We search 10 crystals that contain iodine for a longitudinal speed of sound of 3.212 km/s, within 0.090 km/s. The calculations use r2SCAN in the unnamed code. One candidate is done at a time. The table lists the volume per atom of each candidate. The values come from earlier calculations.

| candidate | structure | volume per atom (Å³) |
|---|---|---|
| LaSc2S4I | P4/mmm | 30.8 |
| FeAsI | Pmn2_1 | 19.6 |
| FeSbI | Pmn2_1 | 22.3 |
| K4I3Cl | Pm-3m | 41.8 |
| K4ICl3 | Pm-3m | 35.2 |
| KI | rock salt | 44.6 |
| MgZr2IN3 | P4/mmm | 15.5 |
| K4IBr2Cl | I4/mmm | 32.7 |
| CsSnI3 | cubic perovskite | 48.2 |
| RbPbI3 | cubic perovskite | 50.8 |

The choice rests on earlier results for crystals that contain iodine. In these, the longitudinal speed of sound mostly falls as the volume per atom rises. K4I3Cl is calculated first. It gives 2.831 km/s. Too low. Next comes a crystal with a smaller volume per atom, K4IBr2Cl (32.7 Å³). Result: 3.163 km/s. That is close enough to 3.212 km/s. This crystal is the answer.